### Strain along [001] under uniaxial stress as a route to a target effective hole mass in Ba2TiSnO6 (P4/mmm)

Calculations with AM05 in SIESTA are used to find at which strain along [001] under uniaxial stress the effective hole mass of Ba2TiSnO6 (P4/mmm) comes to 1.285 mₑ, within 0.004 mₑ. All structures had first been relaxed with PBE. Runs could be performed at 0, +0.75, +1.5 and +2.25 % and at no other settings.

The search begins at 0 %, which gives 1.132 mₑ.

With the first run placed at the extreme end of the range and its result too low, the search could only move in one direction. +1.5 % was therefore tried next, giving 1.287 mₑ. That result is within the tolerance, and no further runs were needed.